The goal is a density of 6.51 g/cm³ for Ba2TiSnO6 (Amm2), give or take 0.01 g/cm³. The question is what biaxial strain in the (001) plane gets there. We use PBEsol calculations in Quantum ESPRESSO to find out. Runs were possible at a fixed set of settings only. These were -1, -0.5, 0, +0.5 and +1 %.

At 0 %, the calculation gives 6.61 g/cm³.

It is known that stretching a crystal usually lowers its density. With the value too high, the search turns to +0.5 %. The result there is 6.56 g/cm³.

Draw a straight line through the last two points. It reaches the target near +1.00 %. At +1 %, the nearest option, the result is 6.51 g/cm³.

That meets the target of 6.51 g/cm³, so the search is over.